Calculations with PET-OMat-S, performed in UPET 0.3.1, are used to determine the biaxial strain in the (001) plane at which TiMoH (Amm2) attains a volume per atom of 11.51 Å³, to within 0.02 Å³. The set of settings at which calculations were possible is limited to -2.4, -1.6, -0.8 and 0 %.

The starting point is 0 %, for which the calculation returns 11.73 Å³. Given that the present result is too high, and given that stretching a crystal usually gives it more volume, the appropriate next setting is −1.6 %. It gives 11.51 Å³. This value meets the target of 11.51 Å³ within the tolerance, so no further runs are required.